### A target formation energy in crystals that contain magnesium

Here's the question. We have 10 crystals that contain magnesium. Which one has a formation energy of −1.71 eV/atom, within 0.06 eV/atom? We calculate the formation energy with PBE+D3(BJ) in SIESTA 5.4.2, one candidate at a time.

First, the mean nearest-neighbour distance of each candidate. These come from earlier calculations.

| candidate | mean nearest-neighbour distance (Å) |
|---|---|
| Mg2Zn3SnSe3S3 (P31m) | 2.4475 |
| Mg2GeSnO6 (R3) | 1.9760 |
| MgZnCd2Se4 (P1) | 2.5522 |
| MgZn3TeS3 (P3m1) | 2.3998 |
| MgZnCdHgTe4 (I-4) | 2.7238 |
| MgZnCdO3 (Cmc2_1) | 2.0254 |
| Mg2SnH2O5 (Imm2) | 1.6319 |
| Mg2Zn2Te3Se (Pm) | 2.6038 |
| MgZnO2 (R3m) | 1.9843 |
| MgZnO2 (Ima2) | 1.9622 |

Here is a useful trend. Among crystals that contain magnesium, when the mean nearest-neighbour distance is larger, the formation energy is mostly higher too. Earlier results show this. We follow it.

For MgZnO2 (Ima2), the formation energy is −2.06 eV/atom. That's our starting point. Below target. Next is MgZnCdO3, whose mean nearest-neighbour distance is larger, at 2.0254 Å. We get −1.73 eV/atom. Good. This is the crystal we wanted.